Out of 8 crystals of space group P4/nmm, one with a refractive index of 2.11 is wanted, within 0.03. The refractive index of each candidate is calculated separately, with LDA in Quantum ESPRESSO.

For each candidate, the minimum direct gap has been calculated before. These values are collected in the table below.

<table>
<tr><th>candidate</th><th>minimum direct gap (eV)</th></tr>
<tr><td>KMgSb</td><td>1.300</td></tr>
<tr><td>BaLiTeF</td><td>2.481</td></tr>
<tr><td>CaClF</td><td>5.329</td></tr>
<tr><td>LiHO</td><td>4.232</td></tr>
<tr><td>YClO</td><td>4.699</td></tr>
<tr><td>BaAgTeF</td><td>1.555</td></tr>
<tr><td>LaClO</td><td>3.849</td></tr>
<tr><td>BaHI</td><td>2.245</td></tr>
</table>

Among crystals of space group P4/nmm, a larger minimum direct gap has mostly gone together with a lower refractive index in earlier results, and the search uses this to choose the next candidate.

1. We start with KMgSb, which gives 2.80.
2. That is too high. A candidate with a larger minimum direct gap is needed, so LaClO (3.849 eV) comes next and gives 2.13.

With this result, the search for a crystal near 2.11 is complete.